**Search over isotropic strain for a chosen energy above the undeformed crystal of PbO2 (rutile)**

The energy above the undeformed crystal of PbO2 (rutile) was to be brought to 18 meV/atom, within 2 meV/atom, by choosing the isotropic strain. Each run used PBE in the unnamed code. Runs were possible only at -3, -2.4, -1.8, -1.2 and -0.6 %.

At -3 %, the first run gave 50 meV/atom. The value so far was too high. Since the energy rises as the crystal is deformed further, the next run used -2.4 %, which gave 31 meV/atom. The value approached the target without reaching it, so -1.2 % was tried next. It returned 7 meV/atom. With the target between the values at -2.4 % and -1.2 %, the next setting was -1.8 %. It returned 17 meV/atom. This was within the tolerance, and the search for 18 meV/atom ended after four runs.